### Search over strain along [1-100] under uniaxial stress for a target Fermi velocity of SrGa2 (P6/mmm)

The question addressed is at which strain along [1-100] under uniaxial stress the Fermi velocity of SrGa2 (P6/mmm) reaches 5.765 ×10⁵ m/s, within 0.020 ×10⁵ m/s. This is answered by r2SCAN calculations in VASP 6.6.1. Calculations can be carried out only at the following settings: 0, +1.5, +3 and +4.5 %.

A first run was made at +4.5 %, giving 5.654 ×10⁵ m/s.

Since the first run, at an extreme setting, gave a value that was too low, the settings on one side only are left. The next run is made with +3 %, giving 5.776 ×10⁵ m/s. The tolerance is met, so the search is ended here.